The question is simple: for which pressure does the density of Mn3Co2Ni7 (Pmmm) come to 9.19 g/cm³, within a margin of 0.02 g/cm³? Calculations with PBEsol in VASP 6.6.1 supply the answer. The calculations can only be run at a fixed set of settings, however: 0, 4, 8 and 12 GPa.

At 0 GPa, the starting point, the result is 9.02 g/cm³. So far the value is too low. Since pressure raises the density, the next setting to try is 4 GPa, which gives 9.19 g/cm³. The result is within the tolerance, so the search finishes after two runs.